# Density of Al3Ga2Sb5 (Imm2) as a function of biaxial strain in the (100) plane, and where it meets the target

The task was to find, by calculation with PET-OMAD-S+D3(BJ) in UPET, the biaxial strain in the (100) plane at which Al3Ga2Sb5 (Imm2) has a density of 5.046 g/cm³ within 0.009 g/cm³. Keep in mind that we can run it at -2.25, -1.5, -0.75 and 0 %, and at no other setting.

The first setting tried was 0 %, and it gave 4.931 g/cm³. Up to now the value is too low. It is known that stretching a crystal usually lowers its density. Following that, the search moves on to -1.5 %, where the result is 5.029 g/cm³. That step went the right way but not far enough, so the next run was at -2.25 %, further on. It gave 5.076 g/cm³. So no available setting works here. The results for the neighbouring settings -2.25 % and -1.5 % bracket 5.046 g/cm³, but both miss the tolerance. -1.5 % is the closer one, giving 5.029 g/cm³. If we join the two results with a straight line, it reaches 5.046 g/cm³ at about -1.77 %.

For reference, this is the full list of runs, in the same order as they were carried out.

| strain (%) | density (g/cm³) |
|---|---|
| 0 | 4.931 |
| -1.5 | 5.029 |
| -2.25 | 5.076 |